**Choosing the pressure that gives LaS (rock salt) a target linear thermal expansion coefficient at 300 K**

This search seeks the pressure for which the linear thermal expansion coefficient at 300 K of LaS (rock salt) equals 8.32 ×10⁻⁶/K within 0.10 ×10⁻⁶/K. All runs are PBEsol calculations in Quantum ESPRESSO. Only the settings 0, 2, 4 and 6 GPa are available for calculation.

Run 1 is at 0 GPa and gives 9.36 ×10⁻⁶/K.

At the starting setting, which lies at one end of the range, the value came out too high. All remaining candidates lie on one side of this setting. Of these, 2 GPa was run next. Its result is 8.32 ×10⁻⁶/K.

The target is met within the tolerance. The search ends with this run.